Using PBEsol in VASP 6.6.1, we looked for the strain along [1-100] under uniaxial stress at which the minimum direct gap of Ge3Sn3N8 (P-6) comes to 0.725 eV, allowing a deviation of 0.004 eV. The available runs are restricted to -1, 0, +1 and +2 %, and intermediate settings were not computed.

A first calculation at 0 % yields 0.752 eV.

Since the value is too high and one run cannot tell which way to go, we checked +1 % as well and found 0.722 eV.

The result falls within the tolerance, so no further runs are needed. In total the search took two runs.